Controlling the lattice parameter a of Nb2WMo2 (Fmm2) by share of Mo replaced by Ta

For Nb2WMo2 (Fmm2), we seek the share of Mo replaced by Ta at which the lattice parameter a comes to 3.202 Å within 0.003 Å, using r2SCAN calculations in VASP. Calculations are available only at 0, 25, 50, 75 and 100 %, so the answer must be chosen from these settings.

At 75 %, the starting point, the result is 3.243 Å. This is too high, and one run does not show which way to go, so a second run follows at 25 %. It gives 3.215 Å. A straight line through the last two runs reaches the target near 2 %. The nearest available setting, 0 %, gives 3.201 Å. This agrees with the target of 3.202 Å within the tolerance, so the search ends after three runs.